## A target formation energy among crystals that contain molybdenum

Among 9 crystals that contain molybdenum, we look for a formation energy of -0.25 eV/atom with a tolerance of 0.03 eV/atom. The formation energy of each candidate is calculated with LDA in SIESTA, one at a time. Before choosing, we collect what is already known. Earlier calculations provide the mean nearest-neighbour distance for each candidate:

| candidate | mean nearest-neighbour distance (Å) |
|---|---|
| TaMoTe2Se2 (P-6m2) | 2.6610 |
| W2MoSe3S3 (Cm) | 2.4325 |
| Mo2Se3S (P-6m2) | 2.4938 |
| WMo3Te7S (Pm) | 2.6699 |
| NbMo (Cmmm) | 2.7429 |
| Hf2Nb2MoC5 (R-3m) | 2.2225 |
| Mo3SnS8 (P-6m2) | 2.4407 |
| NbCoMo (Ima2) | 2.4861 |
| NbMo2N3 (P-3m1) | 2.1633 |

For crystals that contain molybdenum, earlier results give a useful rule: when the mean nearest-neighbour distance is larger, the formation energy is mostly higher too. The choice below follows this rule.

Starting with TaMoTe2Se2, we obtain -0.41 eV/atom.

The result is below the target. The next choice is a crystal with a larger mean nearest-neighbour distance: NbMo, at 2.7429 Å. It gives -0.09 eV/atom.

Linear estimate: a mean nearest-neighbour distance of about 2.7020 Å. Nearest candidate left: WMo3Te7S, with 2.6699 Å. Result: -0.24 eV/atom.

The value is within the tolerance. This crystal is therefore the one sought, and the search ends after three runs.